The aim is to find the biaxial strain in the (001) plane at which SrTi2PbO6 (I-42m) has a mean nearest-neighbour distance of 2.1180 Å within 0.0030 Å, using PBEsol calculations in VASP. Runs are available only at 0, +1.5, +3 and +4.5 %.

The search starts at 0 %, where the value is 2.0973 Å.

The result so far is too low. Since stretching a crystal usually moves its atoms apart, the next run uses +1.5 %, which gives 2.1103 Å.

The last two results, joined by a straight line, point to about +2.4 %. We run the nearest available setting, +3 %, and obtain 2.1232 Å.

Neither +1.5 % nor +3 % gives a result within the tolerance, although the target of 2.1180 Å falls between them. These are neighbouring settings, so no other choice remains. The closest result is 2.1232 Å, for +3 %, and a straight line between the two points reaches the target at about +2.4 %.